This entry determines, by calculations with PBE+D2 in Quantum ESPRESSO, the biaxial strain in the (0001) plane that brings the density of MgCl2 (R-3m) to 2.311 g/cm³ within 0.006 g/cm³. Runs can be performed only at -1.2, 0, +1.2 and +2.4 %.

The first calculation, at +2.4 %, yields 2.239 g/cm³.

It is known that stretching a crystal usually lowers its density. With the current value too low, the appropriate next setting is therefore +1.2 %, giving 2.275 g/cm³.

A linear estimate from the last two results places the target near 0.0 %. The closest setting that can be used is 0 %, which yields 2.313 g/cm³.

That result lies within the tolerance, and the search is complete.